The aim is to find the pressure at which NaLi2F3 (Immm) has a density of 2.753 g/cm³ (within 0.010 g/cm³), using PBE calculations carried out with CP2K. Only the settings 0, 1.5, 3, 4.5 and 6 GPa were accessible in the calculations.

A value of 2.612 g/cm³ is obtained in the first run, at 1.5 GPa. The value obtained so far is too low. Since pressure raises the density, the next run uses 3 GPa, which gives 2.674 g/cm³. The linear estimate based on the last two runs is about 4.9 GPa. Running at the nearest available setting, 4.5 GPa, yields 2.732 g/cm³. Still short of the target, the search continues further on at 6 GPa, where the result is 2.786 g/cm³. Between the adjacent settings 4.5 GPa and 6 GPa the results enclose 2.753 g/cm³ without either lying within the tolerance. A linear estimate between them gives about 5.1 GPa. The closest of the computed results is 2.732 g/cm³, obtained for 4.5 GPa.